# Band gap among crystals with the wurtzite structure

The search looks among 14 crystals with the wurtzite structure for one with a band gap of 0.590 eV ± 0.100 eV. Candidates are calculated one by one with WC in Elk 10.4.9. Crystal structures were taken from earlier PBEsol relaxations.

The mean atomic mass of each candidate, known beforehand, is listed here.

```json
[
  {"candidate": "BSb", "mean atomic mass (u)": 66.3},
  {"candidate": "GaP", "mean atomic mass (u)": 50.3},
  {"candidate": "AlP", "mean atomic mass (u)": 29.0},
  {"candidate": "BN", "mean atomic mass (u)": 12.4},
  {"candidate": "CuH", "mean atomic mass (u)": 32.3},
  {"candidate": "BP", "mean atomic mass (u)": 20.9},
  {"candidate": "CdSe", "mean atomic mass (u)": 95.7},
  {"candidate": "AgH", "mean atomic mass (u)": 54.4},
  {"candidate": "MgS", "mean atomic mass (u)": 28.2},
  {"candidate": "CdS", "mean atomic mass (u)": 72.2},
  {"candidate": "ZnO", "mean atomic mass (u)": 40.7},
  {"candidate": "ZnTe", "mean atomic mass (u)": 96.5},
  {"candidate": "GeSn", "mean atomic mass (u)": 95.7},
  {"candidate": "MgO", "mean atomic mass (u)": 20.2}
]
```

The search draws on a trend seen earlier for crystals with the wurtzite structure: a higher mean atomic mass mostly comes with a smaller band gap.

The first candidate is GaP, with a band gap of 1.274 eV.

That is too high, so a crystal with a higher mean atomic mass comes next: BSb, with a mean atomic mass of 66.3 u. It gives 0.732 eV.

Joining the last two results by a straight line gives a mean atomic mass of roughly 70.5 u. Among those left, CdS is nearest at 72.2 u. It yields 1.063 eV.

The result for CdS moved away from the target, against the rule of thumb, so the mean atomic mass is not all that counts. The search continues. To bring the value down, CdSe is chosen for its higher mean atomic mass of 95.7 u. It yields 0.511 eV.

This is the crystal the search was looking for.